To find the strain along [010] under uniaxial stress that brings the density of W3MoSe4S4 (Pm) to 8.094 g/cm³ (within 0.008 g/cm³), a series of PBE+D3(BJ) calculations was run in VASP. Only the following settings can be checked: -1.5, -0.75, 0, +0.75 and +1.5 %.

First, at 0 %: 8.109 g/cm³. So far the value is too high, and stretching a crystal usually lowers its density. On that basis +1.5 % is next. Outcome: 8.031 g/cm³. Next, +0.75 %, between 0 % and +1.5 %, where the target must lie. It returns 8.070 g/cm³. For the neighbouring settings 0 % and +0.75 %, the results sit on either side of 8.094 g/cm³, but neither lies within tolerance. The search closes here without a match. Nearest is 0 % at 8.109 g/cm³, and linear interpolation suggests about +0.29 %.